Target for ScAlO3 (R3c): lattice parameter a of 5.088 Å, tolerance 0.002 Å. The setting varied is pressure. Calculations use MACE-MPA-0 in MACE. Only 0, 2, 4 and 6 GPa are open for calculation.

First run at 0 GPa gives 5.103 Å. Current result: too high. Because pressure usually shortens the lattice parameters, 4 GPa is the setting to try next. The run gives 5.076 Å.

A straight line through the last two runs reaches the target near 2.2 GPa. Nearest available setting 2 GPa gives 5.089 Å. This result is close enough to 5.088 Å, and the search ends.